Using VASP with PBEsol, the search determines the pressure at which the mean nearest-neighbour distance of AlNi2Cu4Pt (R-3m) equals 2.4304 Å, within a tolerance of 0.0030 Å. Runs are possible only at the following settings: 0, 3, 6 and 12 GPa.

The initial run is made at 0 GPa and returns 2.4581 Å.

It is known that pressure usually brings the atoms closer together. With the value so far too high, the workflow continues on the side this indicates and calculates 3 GPa, which yields 2.4438 Å.

Following a straight line through the previous two runs, the target should lie near 5.8 GPa. The nearest setting that can be used is 6 GPa, and it yields 2.4305 Å.

Since the result falls inside the tolerance, the search is complete after three runs.

All of these runs are collected in the following table, in the sequence in which they were carried out.

```
pressure (GPa)  mean nearest-neighbour distance (Å)
0                                            2.4581
3                                            2.4438
6                                            2.4305
```